Which of 12 crystals that contain arsenic has a minimum direct gap of 1.720 eV, within 0.080 eV? We calculate the minimum direct gap for one candidate at a time, with revPBE in Quantum ESPRESSO. Before these calculations we relax all structures with PBEsol.

The mean atomic mass of every candidate is already known. The table lists it.

| candidate | mean atomic mass (u) |
|---|---|
| Al4Sb3As (R3m) | 69 |
| BaAlAsO3F2 (P-62c) | 41 |
| FeAsCl (Pmn2_1) | 55 |
| AlGaIn2As4 (Cm) | 78 |
| SrMg2As2 (P-3m1) | 57 |
| Ga3SbAsP (Imm2) | 73 |
| In2AsP (R3m) | 84 |
| Al4AsP3 (R3m) | 34 |
| AlInSbAs (Pmm2) | 85 |
| ZnSnAsP (I2_12_12_1) | 72 |
| Ga2AsP (R3m) | 61 |
| AlGa2AsP2 (I-4m2) | 51 |

Earlier data on crystals that contain arsenic show a trend. Those with a higher mean atomic mass mostly have a smaller minimum direct gap. We let this trend guide the search.

1. The first candidate is BaAlAsO3F2. Its minimum direct gap comes out as 2.578 eV.
2. Too high. SrMg2As2 has a higher mean atomic mass, 57 u. Its result is 1.711 eV.

This crystal fits the target of 1.720 eV. We end the search here.